# A chosen density sought among crystals of space group R3m that contain oxygen

The question was which of 10 crystals of space group R3m that contain oxygen has a density of 5.282 g/cm³, within 0.090 g/cm³. The density was calculated with PET-MAD-S 1.6+D3(BJ) in UPET 0.3.1, for one candidate at a time.

Below, each candidate is given with its mean atomic mass, which was known in advance.

| candidate | mean atomic mass (u) |
|---|---|
| ZnSnO3 | 46.42 |
| SrTiO3 | 36.70 |
| KNO3 | 20.22 |
| NaNbO3 | 32.78 |
| AlGaO3 | 28.94 |
| ZnCdO2 | 52.45 |
| SrHfO3 | 62.82 |
| ScZnGaO4 | 34.87 |
| MgZnO2 | 30.42 |
| GaInO2 | 54.14 |

In the search, use was made of earlier results for crystals of space group R3m that contain oxygen, which show that a higher density is mostly found together with a higher mean atomic mass.

For SrHfO3, the first candidate, the density came out as 7.535 g/cm³. To bring the result down, ZnSnO3 was taken next, as its mean atomic mass of 46.42 u is lower. It gave 6.611 g/cm³. By a linear estimate through the last two results, the target lies at a mean atomic mass of about 22.83 u. Among the remaining candidates, KNO3 is closest, at 20.22 u, and gave 2.330 g/cm³. A straight line through the last two results puts the target at a mean atomic mass of about 38.29 u. Of the candidates left, SrTiO3 comes nearest (36.70 u), and it gave 5.161 g/cm³. No crystal meeting the criteria was identified in four runs. A mean atomic mass in the range 36.70 u to 46.42 u is indicated by the results and by the rule used for the search, but no candidate that has not yet been tried lies in that range. The best result, 5.161 g/cm³, was obtained for SrTiO3.